### Search for a target formation energy among crystals that contain hafnium

The aim was to find which of 14 crystals that contain hafnium has a formation energy of -0.71 eV/atom, within 0.10 eV/atom. Candidates were calculated one after another using PBE in VASP.

The mean atomic mass of each candidate is already known and is listed below.

<table>
<tr><th>candidate</th><th>mean atomic mass (u)</th></tr>
<tr><td>ZrHfNb2S8 (P2/m)</td><td>59.33</td></tr>
<tr><td>HfV2 (cubic Laves)</td><td>93.46</td></tr>
<tr><td>HfTiNi2Sn2 (Pmn2_1)</td><td>96.86</td></tr>
<tr><td>HfWC2 (P-6m2)</td><td>96.59</td></tr>
<tr><td>Zr4Hf3N7 (C2/m)</td><td>71.32</td></tr>
<tr><td>Hf12CoAgBi4 (P-62m)</td><td>174.70</td></tr>
<tr><td>Hf10NiBi5 (I422)</td><td>180.53</td></tr>
<tr><td>Sr2ZrHfO6 (P4/mcc)</td><td>54.09</td></tr>
<tr><td>ZrHf2TiO8 (P-1)</td><td>52.01</td></tr>
<tr><td>HfAu2 (I4/mmm)</td><td>190.81</td></tr>
<tr><td>Hf3N2 (R-3m)</td><td>112.70</td></tr>
<tr><td>HfTiSn2O6 (Pmm2)</td><td>55.98</td></tr>
<tr><td>HfMnIr2B2 (P-62m)</td><td>106.58</td></tr>
<tr><td>ZrHfTi2N4 (R3m)</td><td>52.68</td></tr>
</table>

Among crystals that contain hafnium, a higher mean atomic mass mostly goes with a higher formation energy, according to earlier results. We use this to guide the search. The first calculation, for HfAu2, gave -0.58 eV/atom. The last result exceeded the target. We therefore moved to a lower mean atomic mass and calculated Hf10NiBi5 (180.53 u), obtaining -0.14 eV/atom. For Hf10NiBi5, the result went in the wrong direction. The mean atomic mass alone therefore does not settle the outcome. Since the value was above the target, we chose a crystal with a lower mean atomic mass. The choice was Hf12CoAgBi4, at 174.70 u, which gave -0.19 eV/atom. The value was too high. The next candidate, HfMnIr2B2, has a lower mean atomic mass of 106.58 u, and it gave -0.66 eV/atom. It is therefore the crystal that was looked for. The search required four runs.